## BaTaO3 (cubic perovskite): in-plane stress against biaxial strain in the (111) plane

The biaxial strain in the (111) plane giving BaTaO3 (cubic perovskite) an in-plane stress of 3.19 GPa (within 0.60 GPa) is sought. Each run uses r2SCAN in VASP 6.6.1. Runs are available only at -2, -1, +1 and +2 %.

First run at -2 % gives -6.53 GPa. Value so far is too low. Since more stretching needs more tensile stress, the next setting is +1 %, which gives 3.06 GPa. +1 % gives 3.06 GPa, which meets the target of 3.19 GPa. Two runs in total.